Matching a target extinction coefficient at 589 nm among crystals of three elements

The target was an extinction coefficient at 589 nm of 0.82, within 0.10, among 13 crystals of three elements. Each candidate was calculated separately with PBEsol in GPAW 26.7.0. Earlier calculations had already given the band gap of every candidate. These values were as follows.

```json
[
  {"candidate": "Ni6PtSn (P4/mmm)", "band gap (eV)": 0.0},
  {"candidate": "AlCuS2 (Pmn2_1)", "band gap (eV)": 0.4},
  {"candidate": "Cu2GeS3 (Cc)", "band gap (eV)": 0.2},
  {"candidate": "MgAs2P2 (P2_1/c)", "band gap (eV)": 0.0},
  {"candidate": "TiSnH6 (Fm-3m)", "band gap (eV)": 0.0},
  {"candidate": "CaAg2S2 (P-3m1)", "band gap (eV)": 0.8},
  {"candidate": "CdWSe4 (Pnc2)", "band gap (eV)": 0.0},
  {"candidate": "FeRuSi4 (Pmma)", "band gap (eV)": 0.0},
  {"candidate": "InAgSe2 (I-42d)", "band gap (eV)": 0.0},
  {"candidate": "Mg3ZnS4 (P-43m)", "band gap (eV)": 2.9},
  {"candidate": "KNbO3 (R3m)", "band gap (eV)": 2.3},
  {"candidate": "LaYO3 (cubic perovskite)", "band gap (eV)": 2.1},
  {"candidate": "GeSiO3 (cubic perovskite)", "band gap (eV)": 2.4}
]
```

Earlier results for crystals of three elements had shown that those with a larger band gap mostly had a lower extinction coefficient at 589 nm. This guided the choice of candidates.

The first candidate was KNbO3, with an extinction coefficient at 589 nm of 0.00. This was too low, so a crystal with a smaller band gap came next: LaYO3, with 2.1 eV. It gave 0.03. A result that low called for a smaller band gap. The next candidate, CaAg2S2, with a band gap of 0.8 eV, gave 0.36. The value lay below the target. AlCuS2, with a smaller band gap of 0.4 eV, was calculated next and gave 0.35. Contrary to the rule of thumb, AlCuS2 gave a result further from the target. The band gap evidently did not decide everything, and the search continued. Since the value was below the target, the search moved to a smaller band gap with MgAs2P2, at 0.0 eV, which gave 0.89. This was the crystal that had been looked for, and the search ended.